One candidate at a time, LDA calculations in Quantum ESPRESSO are used to find which of 10 crystals of space group P-3m1 reaches a formation energy of −0.40 eV/atom, to within 0.09 eV/atom.

From earlier calculations, the volume per atom is available for every candidate. These values are tabulated below.

```
candidate  volume per atom (Å³)
HfMoN2                    10.46
Hf5NbN6                   10.88
NbMo2                     15.69
InAuPd2                   16.19
Ge3C                      17.85
SrIn2H2                   17.91
Al3NiRu2                  12.37
Sr2CaF6                   14.29
InCu2Au                   15.19
NbBrN                     16.79
```

Earlier results for crystals of space group P-3m1 show that those with a larger volume per atom mostly have a higher formation energy. This trend, which holds for crystals of space group P-3m1, was used to guide the choice.

For Sr2CaF6, taken first, the formation energy is found to be −4.19 eV/atom.

Since the result is too low, SrIn2H2 follows, its volume per atom being larger at 17.91 Å³. It gives −0.42 eV/atom.

This crystal is the one sought, and the search ends here.